The aim is to identify which of 10 crystals of space group P1 has a formation energy of −1.99 eV/atom, within 0.08 eV/atom. The formation energy is calculated for one candidate at a time with PBEsol in VASP.

Earlier calculations provide the volume per atom for every candidate, as shown below.

| candidate | volume per atom (Å³) |
|---|---|
| Ba2PbAs2O8 | 15.5 |
| Al5Ga3C2O8 | 12.9 |
| Al2Ga4As5P | 22.3 |
| In10SbAs6P3 | 28.0 |
| ZrHf2Si3O12 | 16.6 |
| AlGa2In2Sb5 | 31.0 |
| Si22GeSn | 20.7 |
| BaPb2As2O8 | 15.3 |
| Al2Cu2TeSeS2 | 20.9 |
| Si10Ge5Pb | 21.8 |

In earlier results for crystals of space group P1, the volume per atom and the formation energy mostly rise together: a larger volume per atom goes with a higher formation energy. This trend is used in selecting the next candidate. Starting with Al2Cu2TeSeS2, a value of −0.61 eV/atom was obtained. Since the value was above the target, Al5Ga3C2O8 was tried next, with a smaller volume per atom of 12.9 Å³. The result was −1.98 eV/atom. This is within the tolerance of the target, so this crystal is the one sought, and the search was ended after two runs.